## SiO2 (P1): in-plane stress against biaxial strain in the (001) plane

At which biaxial strain in the (001) plane does the in-plane stress of SiO2 (P1) reach 0.6 GPa, within 0.1 GPa? Calculations with PBEsol in GPAW answer this. Runs are possible only at -1, -0.5, +0.5 and +1 %.

First run: at −0.5 %, the value is −0.4 GPa. The current value is too low. The next setting follows from physics, because more stretching needs more tensile stress. We choose +1 %. It yields 0.9 GPa. By a linear estimate, the target lies at about +0.65 %. The next run is at +0.5 %, the nearest available setting. It yields 0.4 GPa. Neither +0.5 % nor +1 % gives a result within the tolerance. Their results lie on either side of 0.6 GPa. Of the two, +0.5 % comes closer, with 0.4 GPa. A straight line through both results meets the target at about +0.70 %.